### Selecting one of the crystals that contain magnesium by its density

Among 10 crystals that contain magnesium, we seek one whose density is 5.998 g/cm³, to within 0.090 g/cm³. Each candidate is calculated in turn with MACE-MPA-0, using MACE. For all candidates, the mean atomic mass is known in advance. The values are as follows.

```
candidate,structure,mean atomic mass (u)
MgZn2HgO4,Ima2,52.5
Mg5CdO6,R3,27.5
Mg2ZrGeO6,R3,30.8
MgCd5O6,P3m1,56.9
Mg2HfSiO6,R3,35.1
MgTlH3,cubic perovskite,46.3
MgCdHg2Te3S,Pm,119.1
Mg3ZnSi4O12,C2,22.1
Mg4CuO5,I4/m,24.1
MgAlGa3CdO8,R3m,35.8
```

Among crystals that contain magnesium, a higher mean atomic mass has mostly gone together with a higher density in earlier results. We use this tendency to choose among the candidates.

The first candidate is MgAlGa3CdO8. Its density comes out as 5.361 g/cm³. The result falls short of the target. We therefore turn to MgZn2HgO4, whose mean atomic mass is higher at 52.5 u, and obtain 6.051 g/cm³. The result matches the target of 5.998 g/cm³ within the tolerance, so this is the crystal we were looking for.